For ScTaO4 (P2_1), the aim is a band gap of 2.84 eV, within 0.01 eV, by adjusting the biaxial strain in the (100) plane. Each run is calculated with LDA in GPAW. Before these calculations, the structures were relaxed with PBEsol. Runs could be performed at 0, +1.5, +3 and +4.5 % and at no other settings.

The initial run at 0 % yields 3.07 eV. The value from the first run, made at an extreme setting, exceeds the target. With the search thus confined to one side, +1.5 % follows and gives 3.06 eV. Continuing in the same direction, the run at +4.5 % gives 2.84 eV. The search thus ends after three runs, the target of 2.84 eV being met within the tolerance.